**Ag (hcp): reaching a target volume per atom by varying the biaxial strain in the (11-20) plane**

The task is to find the biaxial strain in the (11-20) plane at which Ag (hcp) has a volume per atom of 17.52 Å³. A deviation of 0.02 Å³ is allowed. Each run uses r2SCAN in VASP 6.6.1. Only a fixed set of settings is available. These are -1.5, -0.75, 0, +0.75 and +1.5 %.

At 0 %, the first run gives 17.37 Å³. Our value is too low. It is known that stretching a crystal usually gives it more volume. This points to +1.5 % as the next setting. With +1.5 %, the value is 17.62 Å³.

A straight line through the last two runs reaches the target at about +0.90 %. The nearest available setting is +0.75 %. It gives 17.51 Å³. This value is close enough to the target. No further runs are needed.

The table below lists all runs described above, in the order in which they were made.

```
strain (%)  volume per atom (Å³)
0                          17.37
1.5                        17.62
0.75                       17.51
```